Biaxial strain in the (001) plane required for a target volume per atom in Si7Ge3C4 (Imm2)

The biaxial strain in the (001) plane that brings the volume per atom of Si7Ge3C4 (Imm2) to 13.403 Å³ ± 0.030 Å³ is sought, using PBEsol in VASP. The answer must come from runs at -3.6, -2.4, -1.2 and 0 %, since these are the only settings that can be computed.

The first run, at −3.6 %, gives 13.265 Å³.

Stretching a crystal usually gives it more volume. As the value is too low, −2.4 % is the next setting to try. It gives 13.422 Å³.

The result lies within the tolerance, and no further runs are needed.

An interpolation between runs puts the exact value of 13.403 Å³ near −2.55 %.